## The minimum direct gap of In2TeSe (Cm) as a function of biaxial strain in the (001) plane

At which biaxial strain in the (001) plane does the minimum direct gap of In2TeSe (Cm) reach 0.39 eV, within 0.03 eV? Calculations with PBE+D3(BJ) in VASP are used to answer this. Calculations are available at -3.6, -2.4, -1.2 and 0 % and at no other settings.

A first calculation is made at −2.4 % and returns 0.62 eV. Because one result cannot indicate the direction, and this one lies above the target, a second point at −1.2 % is calculated. It comes out at 0.41 eV. Here the result agrees with the target of 0.39 eV to within the tolerance, and the search closes after two runs.